At which biaxial strain in the (001) plane does the minimum direct gap of LaYAl2O6 (I-42m) come to 3.524 eV, within 0.010 eV? This question is addressed by PBEsol calculations performed with VASP 6.6.1. No settings other than -0.8, 0, +0.8 and +1.6 % were included in the calculations.

A first run is performed at 0 % and gives 3.605 eV.

With the result too high and only one point available, the trend cannot be inferred, so we also calculate at +0.8 %, obtaining 3.676 eV.

A linear estimate from the two latest runs gives approximately -0.91 %. Running at the nearest available setting, -0.8 %, yields 3.526 eV.

This value meets the target within the tolerance, and no further calculations are required.

For reference, the complete set of runs is given below in order of execution.

```
strain (%)	minimum direct gap (eV)
0	3.605
0.8	3.676
-0.8	3.526
```